### Finding the biaxial strain in the (111) plane that gives Nb3Sn (Cu3Au type) a chosen mean nearest-neighbour distance

This section describes a search for the biaxial strain in the (111) plane that brings the mean nearest-neighbour distance of Nb3Sn (Cu3Au type) to 2.9353 Å, within a tolerance of 0.0020 Å. All runs used r2SCAN in GPAW 26.7.0. Only the settings -1.5, -1, -0.5 and 0 % are accessible in these calculations.

The search begins at 0 %, with a result of 2.9787 Å. Our value is too high. We know that stretching a crystal usually moves its atoms apart, so the next setting to try is −0.5 %, and it yields 2.9638 Å.

A straight line through the last two runs reaches the target at about −1.46 %. The nearest available setting is −1.5 %, which gives 2.9340 Å. That result lies within the tolerance, so the search stops after three runs.